The question for TiAsCl (P3m1) is at which biaxial strain in the (0001) plane its density reaches 4.454 g/cm³, within 0.007 g/cm³. We answer it with LDA calculations in CP2K. For this study, runs are limited to -1, -0.5, 0, +0.5 and +1 %, with nothing in between.

Our first run is at 0 %. It comes out at 4.491 g/cm³. So far the result is too high. We know that stretching a crystal usually lowers its density, so that points to +1 % as the next setting. It gives 4.423 g/cm³.

A linear estimate from the last two points puts the target near +0.54 %, so we run the closest setting, +0.5 %, and get 4.457 g/cm³. That is inside the tolerance, so the search stops here after three runs.

Here is the full list of runs described above, in order:

```
strain (%),density (g/cm³)
0,4.491
1,4.423
0.5,4.457
```